Calculations with PBEsol, carried out in VASP, are used to find the biaxial strain in the (001) plane that brings the mean nearest-neighbour distance of AlGaCu (Fmmm) to 2.509 Å, within 0.003 Å. Calculations are available only at the following settings: -1.5, 0, +1.5 and +3 %.

Starting at 0 % yields 2.527 Å.

It is known that stretching a crystal usually moves its atoms apart. With the current value too high, the next run uses -1.5 % and yields 2.509 Å. With that, the result lies within the tolerance, and the search stops after two runs.